Candidates among crystals of space group I4/mmm with a prescribed Fermi velocity

We sought, among 15 crystals of space group I4/mmm, one with a Fermi velocity of 7.56 ×10⁵ m/s, within 0.40 ×10⁵ m/s. The Fermi velocity was calculated for one candidate at a time, using PBE+SOC in FLEUR MaX-R8.1. All calculations were performed on structures relaxed beforehand with PBEsol. Known values of the mean atomic mass for all candidates are given in the following table.

```
candidate,mean atomic mass (u)
WGe2,109.70
TaGa3,97.53
TaPd3,125.05
NbMo2,94.94
AlAu2,140.31
AlRh2,77.60
Ti2Cd,69.38
Ti2In,70.18
NbW2,153.53
Hf2Pd,154.47
LiTi2,34.22
AlCd2,83.93
TaAl3,65.47
VAl3,32.97
NbRe2,155.11
```

Earlier results for crystals of space group I4/mmm show that those with a higher mean atomic mass mostly have a higher Fermi velocity, and this trend guided the choice of candidates.

For VAl3, the first candidate, the calculated Fermi velocity is 2.14 ×10⁵ m/s. Being too low, the value calls for a higher mean atomic mass. For TaGa3, with 97.53 u, the result is 3.48 ×10⁵ m/s. Next, NbW2 was chosen for its higher mean atomic mass of 153.53 u, since the previous value was too low. It yields 7.89 ×10⁵ m/s. This crystal is therefore the one sought, and the search ended after three runs.